At what pressure does the lattice parameter a of HfTiO4 (P-4m2) reach 3.465 Å, to within 0.003 Å? We answer this with calculations using PET-MAD-S 1.6 in UPET. The runs are restricted to 0, 3, 6, 9 and 12 GPa, and no other settings can be used.

A first run at 0 GPa yields 3.479 Å. The value so far is too high. Since pressure usually shortens the lattice parameters, the next setting should be 6 GPa, which gives 3.453 Å.

From a straight line through the two most recent points, the target lies near 3.2 GPa. At 3 GPa, the nearest available setting, the result is 3.466 Å. This is within the tolerance, so the search stops here.